Here the goal is a lattice parameter a of 3.197 Å for Zr (hcp), to within 0.003 Å, by adjusting the pressure. I did the calculations with EAM in LAMMPS 22 Jul 2025. I can only run the calculations at 0, 1.5, 3 and 4.5 GPa, so the answer has to come from one of those settings.

I started at 0 GPa and got 3.234 Å. So far the value is too high. We know that pressure usually shortens the lattice parameters, so the next setting I tried was 3 GPa. It gave 3.199 Å. That meets the target within the tolerance, after two runs.